NbGe2 (I4/mmm): setting the Fermi velocity by changing the biaxial strain in the (001) plane

The target is a Fermi velocity of 7.42 ×10⁵ m/s for NbGe2 (I4/mmm), with a tolerance of 0.01 ×10⁵ m/s. The biaxial strain in the (001) plane is varied, and each setting is calculated with r2SCAN+D3(BJ)-ATM+SOC in the unnamed code. Only the values -1.5, -0.75, 0, +0.75 and +1.5 % can be sampled in the calculations.

The starting point is +1.5 %. It gives 7.24 ×10⁵ m/s.

Run one used the outermost setting, and the value came out too low. The remaining settings are all on one side. The search moved to +0.75 %. This run gave 7.33 ×10⁵ m/s.

A linear estimate from the last two runs puts the target near 0.00 %. The closest setting is 0 %. It gives 7.38 ×10⁵ m/s.

From a straight line through the last two points, the target lies at about -0.60 %. The run at -0.75 % gives 7.43 ×10⁵ m/s.

The result is within the tolerance, so the search stops. In total we made four runs.